Calculations with PET-OMAD-S in UPET 0.3.1 were run on one candidate at a time to find which of 10 crystals of space group Pm-3m that contain sulfur had a bulk modulus of 74.91 GPa, within 2.00 GPa. Values of formation energy for each candidate, taken from earlier calculations, were as follows.

| candidate | formation energy (eV/atom) |
|---|---|
| K8SeS3 | -1.085 |
| La4TeS3 | -1.813 |
| Sc4SeS3 | -1.930 |
| Pb4Te3S | -0.364 |
| La4Se3S | -1.912 |
| Ca3SnS | -1.164 |
| Mg3PbS4 | -1.123 |
| Sc3PbS4 | -1.443 |
| La3YS4 | -2.061 |
| Lu4Se3S | -1.551 |

Among crystals of space group Pm-3m that contain sulfur, a higher formation energy had mostly gone with a lower bulk modulus in earlier results, and the choice was guided by this.

For the first candidate, K8SeS3, the calculated bulk modulus was 19.08 GPa. The result was below the target, so the next candidate had a lower formation energy. This was La3YS4 (-2.061 eV/atom), which gave 75.16 GPa. This crystal met the tolerance, and the search ended with it. In total, two runs were made.